# Matching a required minimum direct gap within crystals of two elements

Which of 9 crystals of two elements has a minimum direct gap of 1.52 eV, within 0.07 eV? The minimum direct gap is calculated with mBEEF in VASP, one candidate at a time. The structures used here were relaxed with r2SCAN+D3(BJ) in advance. The following table gives the known mean atomic mass of each candidate.

```
candidate,mean atomic mass (u)
SiS2 (CdI2 type),30.7
GaSe (R3m),74.3
Sb2S3 (Pnma),67.9
AlSe (R3m),53.0
InSe (R3m),96.9
SiSe2 (CdI2 type),62.0
SiO2 (CdI2 type),20.0
HgSe (P3_221),139.8
WSe2 (P6_3/mmc),113.9
```

The choice is guided by earlier results for crystals of two elements: a higher mean atomic mass usually comes with a smaller minimum direct gap.

The search starts with SiO2, which gives 7.56 eV.

Too high. Next is a crystal with a higher mean atomic mass: HgSe, at 139.8 u. It gives 1.21 eV.

The result lies below the target, so InSe is tried next, as its mean atomic mass is lower (96.9 u). It gives 0.91 eV.

The rule of thumb fails for InSe, whose result lies further from the target. The mean atomic mass is not the only factor. To bring the value up, the next pick had a lower mean atomic mass. It was GaSe, whose mean atomic mass was 74.3 u, and the result was 1.56 eV.

The result is within the tolerance. This crystal is the one sought, found after four runs.